Here is the search for an electron affinity of 5.28 eV, within 0.05 eV, among 13 single layers. The electron affinity was calculated for one candidate at a time, with vdW-DF-C09 in SIESTA. The structures had already been relaxed with PBE+D3(BJ) before any of these calculations.

Here are the band gaps of the candidates, as known from previous calculations:

| candidate | band gap (eV) |
|---|---|
| MnBi2Te4 | 0.70 |
| CdGeI4 | 1.97 |
| WMoSe4 | 1.60 |
| HfSnSe4 | 0.62 |
| Al2Cu2Bi2S3Cl8 | 1.44 |
| WMoS4 | 1.83 |
| NiPtO4 | 0.60 |
| Bi2Te3 | 1.13 |
| MnReS4 | 1.00 |
| MgZnI4 | 2.17 |
| HfNCl | 2.25 |
| Zr2Hf3S10 | 1.04 |
| Mo2SeS3 | 1.72 |

Earlier results for single layers show that those with a larger band gap mostly have a smaller electron affinity, and I used that to guide the choice.

1. For Bi2Te3, the first candidate, the electron affinity came out as 4.30 eV.
2. With the result too low, I turned to NiPtO4, which has a smaller band gap (0.60 eV), and obtained 6.90 eV.
3. Fitting a straight line to the last two results gives a band gap of 0.93 eV or so for the target. Among the rest, MnReS4 is closest at 1.00 eV, and its value came to 4.94 eV.
4. That is too low, so the next candidate had a smaller band gap: MnBi2Te4, at 0.70 eV. It gave 4.07 eV.
5. The result for MnBi2Te4 moved away from the target, against the rule of thumb, so the band gap is clearly not all that counts. Being below the target, this pointed towards a smaller band gap, so I took HfSnSe4 next, with a band gap of 0.62 eV, and got 5.29 eV.

This crystal fits the target, so no further candidates needed checking.